The biaxial strain in the (0001) plane is varied for Cu4Pt (R-3m). The aim is a volume per atom of 13.029 Å³, with a tolerance of 0.010 Å³. SevenNet computes each run with SevenNet-l3i5. Only the following settings can be computed: 0, +0.5, +1 and +1.5 %.

The search begins at 0 %. This gives 12.960 Å³. The value so far is too low. We know that stretching a crystal usually gives it more volume. The next setting is therefore +0.5 %. It gives 13.035 Å³. This matches the target of 13.029 Å³ within the tolerance. The search ends after two runs. Between the runs, the value would be exactly 13.029 Å³ near +0.460 %.